**How the minimum direct gap of AlGaIn2O6 (R3) depends on biaxial strain in the (11-20) plane: status of the search**

My target is a minimum direct gap of 3.91 eV for AlGaIn2O6 (R3), with a tolerance of 0.02 eV. I vary the biaxial strain in the (11-20) plane and calculate each setting with HSE06@PBE in GPAW. For the structures I used geometries previously relaxed with PBEsol. Runs are possible only at 0, +1, +2 and +3 %, so the answer has to come from these settings.

My first calculation was at +2 %. The result is 3.64 eV.
The value is too low so far. With only one point the direction is unknown, so next I calculated at +3 % and got 3.49 eV.
On a linear estimate through the last two runs, the target lies at about +0.2 %. I used 0 %, the nearest available, and obtained 3.92 eV.
That is close enough to the target of 3.91 eV, and the search ends here.